The search covers 11 crystals that contain oxygen. The target is a density of 3.961 g/cm³ with a tolerance of 0.200 g/cm³, and each candidate is calculated singly with GAM in VASP.

The mean atomic mass is already known for every candidate. The table below lists it.

```
candidate             mean atomic mass (u)
CaSnO3 (I4/mcm)                         41
Na2InH4ClO4 (P4/nmm)                    22
IrO2 (rutile)                           75
BaCaSnO4 (Cmc2_1)                       51
La2NiO4 (I4/mmm)                        57
In2Ge2O7 (C2/m)                         44
SrMg2O3 (Immm)                          31
InGaZnO4 (R3m)                          45
SiO2 (P3_221)                           20
Sr2NbAlO6 (P4/mmm)                      39
KBaTa2O6 (Fm-3m)                        63
```

Earlier work on crystals that contain oxygen links the mean atomic mass to the density. Where the mean atomic mass is higher, the density is mostly higher as well. This guides the selection. InGaZnO4 is calculated first. The result is 5.989 g/cm³. This result is too high. A crystal with a lower mean atomic mass is taken next. This is SrMg2O3, with a mean atomic mass of 31 u, and it gives 4.005 g/cm³. It meets the target of 3.961 g/cm³ within the tolerance. The search ends after two runs.